Using PET-OMAD-S in UPET, I calculate the bulk modulus of one candidate at a time until one of 14 crystals that contain aluminium reaches 85.4 GPa, within 7.0 GPa. The table shows the formation energy of the candidates, taken from earlier calculations.

| candidate | formation energy (eV/atom) |
|---|---|
| AlGa2Cu3S6 (C2/m) | -0.4997 |
| Al2GaIn3P6 (P1) | -0.3484 |
| Al5Sb4As (Cm) | -0.1694 |
| AlB2PN2 (P3m1) | -0.6700 |
| GaAlSb2 (F-43m) | -0.1191 |
| Al3In2SbAs4 (Cm) | -0.2732 |
| Al4C3 (R-3m) | -0.0956 |
| AlGa2In3AsP5 (P1) | -0.3019 |
| Al2InBi2As (Cm) | -0.0242 |
| Al2In2Sb3P (P3m1) | -0.1196 |
| AlBN2 (P3m1) | -1.0582 |
| Al6In (C2/m) | 0.0762 |
| YAlIn2N4 (P2/m) | -0.5894 |
| ScAl3Ir4 (Im-3m) | -0.9526 |

For crystals that contain aluminium, earlier results suggest that the bulk modulus is mostly lower where the formation energy is higher. I let this guide the search.

1. My first calculation is for Al2GaIn3P6, and it gives 72.8 GPa.
2. Too low, so the next candidate should have a lower formation energy. I pick AlGa2Cu3S6, with -0.4997 eV/atom, which gives 75.4 GPa.
3. The value falls short of the target, so I move to YAlIn2N4, whose formation energy of -0.5894 eV/atom is lower. The calculation gives 160.6 GPa.

My three runs did not turn up the crystal I was after. Judging by the results and by the rule that steered the search, its formation energy ought to lie between -0.5894 eV/atom and -0.4997 eV/atom. I have no untried candidate there, so I stop. The best I found was AlGa2Cu3S6, at 75.4 GPa.